Screening films with (010) faces by surface energy

Which of 10 films with (010) faces has a surface energy of 1.96 J/m², within 0.06 J/m²? The surface energy is calculated with PET-MAD-S 1.6 in UPET 0.3.1, one candidate at a time. Earlier calculations give the mean nearest-neighbour distance of each candidate:

```json
[
  {"candidate": "Mg3Cu5(010)", "crystal structure": "Amm2", "film": "12.0 Å", "mean nearest-neighbour distance (Å)": 2.5429},
  {"candidate": "ZrSi(010)", "crystal structure": "Pnma", "film": "3.8 Å", "mean nearest-neighbour distance (Å)": 2.5557},
  {"candidate": "LaSeBr(010)", "crystal structure": "Pnma", "film": "4.5 Å", "mean nearest-neighbour distance (Å)": 2.9501},
  {"candidate": "Sr2Si(010)", "crystal structure": "Pnma", "film": "10.3 Å", "mean nearest-neighbour distance (Å)": 3.1064},
  {"candidate": "NiGe(010)", "crystal structure": "Pnma", "film": "3.5 Å", "mean nearest-neighbour distance (Å)": 2.3134},
  {"candidate": "ZrSiC2(010)", "crystal structure": "Pmc2_1", "film": "12.5 Å", "mean nearest-neighbour distance (Å)": 1.9496},
  {"candidate": "MgZn2CdO4(010)", "crystal structure": "Amm2", "film": "12.0 Å", "mean nearest-neighbour distance (Å)": 1.9361},
  {"candidate": "Si4GeC(010)", "crystal structure": "Cm", "film": "7.1 Å", "mean nearest-neighbour distance (Å)": 2.0206},
  {"candidate": "Al3GaP4(010)", "crystal structure": "Cm", "film": "9.6 Å", "mean nearest-neighbour distance (Å)": 2.3340},
  {"candidate": "In4AsP3(010)", "crystal structure": "Cm", "film": "8.4 Å", "mean nearest-neighbour distance (Å)": 2.5316}
]
```

The choice of candidate rests on a trend from earlier results for films with (010) faces. Those with a larger mean nearest-neighbour distance mostly show a lower surface energy.

Starting with Si4GeC(010), the surface energy comes out as 1.41 J/m². Too low, so we move to a smaller mean nearest-neighbour distance. For MgZn2CdO4(010), with 1.9361 Å, the result is 2.69 J/m². Linear estimate for the mean nearest-neighbour distance: about 1.9843 Å. The nearest remaining candidate, ZrSiC2(010) at 1.9496 Å, gives 2.00 J/m². This crystal is the one sought, and the search ends.